# A search among crystals of space group P4/mmm that contain oxygen for a chosen lattice parameter a

The question was which of 12 crystals of space group P4/mmm that contain oxygen has a lattice parameter a of 4.1023 Å, within 0.0100 Å. The lattice parameter a had to be calculated with SevenNet-0+D3(BJ) in SevenNet 0.13.0 for one candidate at a time.

The table below lists the mean atomic mass of each candidate, which was known beforehand:

| candidate | mean atomic mass (u) |
|---|---|
| BaSrHf2O6 | 67.79 |
| SrCaTi2O6 | 31.94 |
| Ba2ZrHfO6 | 64.04 |
| Ba2TaAlO6 | 57.86 |
| ScNbPb2O6 | 64.83 |
| SrSc2ZrO6 | 36.48 |
| TiSnPb2O6 | 67.70 |
| LiZr2BiO6 | 49.44 |
| NaTi2BiO6 | 42.37 |
| Ca2ScNbO6 | 31.40 |
| Ba2HfTiO6 | 59.70 |
| Ce3ZrO8 | 53.30 |

The search was guided by a trend seen in earlier results for crystals of space group P4/mmm that contain oxygen, namely that a higher mean atomic mass mostly comes with a larger lattice parameter a. The first calculation, for Ba2HfTiO6, gave 5.7781 Å. The result being too high, the next candidate was Ca2ScNbO6, which has a lower mean atomic mass (31.40 u). It gave 4.0224 Å. On a straight line through the two latest results, the target corresponds to a mean atomic mass of about 32.69 u. Among the remaining crystals, SrCaTi2O6 is closest at 31.94 u. It gave 3.8912 Å. Against the rule of thumb, SrCaTi2O6 took the value away from the target, which shows that the mean atomic mass is not all that counts. The search continued from there. To bring the value up, the next crystal needed a higher mean atomic mass. I took SrSc2ZrO6, with 36.48 u, and the result was 3.9506 Å. The last two results, taken on a straight line, point to a mean atomic mass of about 48.07 u. With 49.44 u, LiZr2BiO6 comes nearest of the remaining candidates, and its result was 4.1066 Å. This is the crystal sought. The search took five runs in total.